## Selection from crystals that contain zinc by Debye temperature

The Debye temperature is to be calculated, candidate by candidate, for 13 crystals that contain zinc until one matches 289.94 K within 9.00 K. All runs use PBE in VASP. Below, each candidate is given with its volume per atom from prior calculations.

```json
[
  {"candidate": "ZnCdO2 (P-4m2)", "volume per atom (Å³)": 14.6},
  {"candidate": "KNaZn2F6 (Fm-3m)", "volume per atom (Å³)": 13.7},
  {"candidate": "ZnHg3Se4 (P-43m)", "volume per atom (Å³)": 28.9},
  {"candidate": "MgZn3TeS3 (Amm2)", "volume per atom (Å³)": 23.1},
  {"candidate": "ZnSiN2 (R3m)", "volume per atom (Å³)": 10.8},
  {"candidate": "Zn3CdTe2SeS (Pmm2)", "volume per atom (Å³)": 27.1},
  {"candidate": "BaZnNF (P4/nmm)", "volume per atom (Å³)": 16.5},
  {"candidate": "Zn4TeSe3 (P-43m)", "volume per atom (Å³)": 25.0},
  {"candidate": "CdZnS2 (I-42d)", "volume per atom (Å³)": 22.9},
  {"candidate": "ZnCd3O4 (P-43m)", "volume per atom (Å³)": 15.8},
  {"candidate": "ZnHgSeS (Pmm2)", "volume per atom (Å³)": 25.1},
  {"candidate": "Zn4SiSnO8 (F-43m)", "volume per atom (Å³)": 11.1},
  {"candidate": "ZnNi3C (Pm-3m)", "volume per atom (Å³)": 10.7}
]
```

The choice of the next candidate follows a trend seen in earlier results for crystals that contain zinc: a larger volume per atom mostly accompanies a lower Debye temperature.

Starting with ZnSiN2, we obtain a Debye temperature of 657.81 K. The value is too high. Next comes ZnHg3Se4, with a larger volume per atom of 28.9 Å³, giving 163.94 K. The last two results, joined by a straight line, point to a volume per atom of roughly 24.3 Å³. Zn4TeSe3, with 25.0 Å³, is nearest among those left and returns 253.22 K. A linear estimate from the last two results places the target near a volume per atom of 23.4 Å³. The closest remaining candidate, MgZn3TeS3 at 23.1 Å³, yields 296.01 K. The search ends with MgZn3TeS3, whose result of 296.01 K matches 289.94 K after four runs.